The question here is what strain along [100] under uniaxial stress brings the transverse strain of BiSb3Te3Se3 (R3m) to -0.24 %, to within 0.05 %. Calculations with PBE+D3(BJ) in VASP answer it. The settings we could run are -1.6, -0.8, +0.8 and +1.6 %. Nothing in between was computed.

First run at +1.6 %: -0.51 %. A crystal that is stretched in one direction usually shrinks across it. Given that the value is too low, +0.8 % is the sensible next setting, and it gives -0.26 %. This one is inside the tolerance, and the search ends with two runs.